**Effect of pressure on the volume per atom of YAgSeO (R3m)**

To find the pressure that gives YAgSeO (R3m) a volume per atom of 15.53 Å³ (within 0.10 Å³), we ran a series of PET-OMAD-S calculations in UPET. Keep in mind that the calculations are available at 0, 4, 8, 12 and 16 GPa and at no other settings.

Starting at 4 GPa, we obtain 17.13 Å³. The current value is too high, and pressure lowers the volume per atom. This points to 12 GPa as the next setting. The run gives 15.94 Å³. A straight line through the last two runs reaches the target at about 14.8 GPa. The nearest available setting is 16 GPa, which gives 15.51 Å³. That meets the target within the tolerance, which ends the search after three runs.